## Dependence of the density of Pd (fcc) on the share of Pd replaced by Au

The aim is to find the share of Pd replaced by Au at which the density of Pd (fcc) reaches 13.456 g/cm³, within 0.300 g/cm³. Calculations with PBE in VASP are used to answer this. Calculations are available only at the settings 0, 25, 50, 75 and 100 %.

Starting at 50 %, the calculation produces 15.208 g/cm³. The first result exceeds the target. To learn which way the value changes, a second run is made at 100 %, and it yields 18.199 g/cm³. A linear estimate from the last two results places the target near 21 %. The closest setting that can be used is 25 %, and it yields 13.455 g/cm³. The result falls within the tolerance, which ends the search after three runs.